# Searching over share of Ga replaced by Ti for a target lattice parameter c in AlGa3O6 (R3)

Our question: at what share of Ga replaced by Ti does the lattice parameter c of AlGa3O6 (R3) reach 13.4430 Å, within 0.0200 Å? We answer it with PBEsol calculations in VASP. Runs are possible at 0, 33.3, 66.7 and 100 %, and at no other setting.

Run one, at 0 %, gives 13.3423 Å.
We started at the extreme setting. The value was too low. So we can only move in one direction, and 66.7 % comes next. It gives 13.5101 Å.
Fit a straight line to the last two points. The target falls at roughly 40 %. So we run at 33.3 %, the nearest setting. We get 13.4460 Å.
This is within the tolerance, and the search ends. In total we made three runs.